Suppose we need a crystal with a lattice parameter c of 7.09 Å, within 0.10 Å, from a set of 11 crystals with the wurtzite structure. Calculations with PBE+D3 in CP2K are done for one candidate after another.

For each candidate, the mean atomic mass is known in advance, as listed here.

| candidate | mean atomic mass (u) |
|---|---|
| InAs | 94.9 |
| SiC | 20.0 |
| GaN | 41.9 |
| HgTe | 164.1 |
| ZnSe | 72.2 |
| ZnTe | 96.5 |
| LuS | 103.5 |
| BN | 12.4 |
| InN | 64.4 |
| AlN | 20.5 |
| InP | 72.9 |

For crystals with the wurtzite structure, a higher mean atomic mass mostly goes with a larger lattice parameter c, as earlier results show. We use this to choose among the candidates.

Starting with ZnSe, we obtain 6.59 Å. Being below the target, this points to a higher mean atomic mass, so we try InAs at 94.9 u. It yields 7.14 Å. The result agrees with 7.09 Å within the tolerance, so this is the crystal that was sought.